Among 8 crystals of space group R-3m that contain oxygen, one with a longitudinal speed of sound of 7.285 km/s to within 0.100 km/s is sought. Candidates are calculated one after another, using SevenNet-l3i5 in SevenNet.

The volume per atom of each candidate is known from earlier calculations and is listed below.

```
candidate   volume per atom (Å³)
Sc3AlCd2O8                12.741
Mg2Ga3InO8                11.406
Sn2SeO3                   17.508
LaTaS2O2                  17.895
LaTaSe2O2                 18.964
LaTaTe2O2                 20.792
Zr4TiO10                  10.990
Mg4Zn3O7                   9.883
```

The selection relies on a trend seen in earlier results for crystals of space group R-3m that contain oxygen: a larger volume per atom mostly accompanies a lower longitudinal speed of sound.

Starting with Sn2SeO3, the calculated longitudinal speed of sound is 4.418 km/s.

This is below the target, so a crystal with a smaller volume per atom is taken next: Mg4Zn3O7, with a volume per atom of 9.883 Å³. It gives 7.303 km/s.

This meets the target within the tolerance, and the crystal sought is thus identified.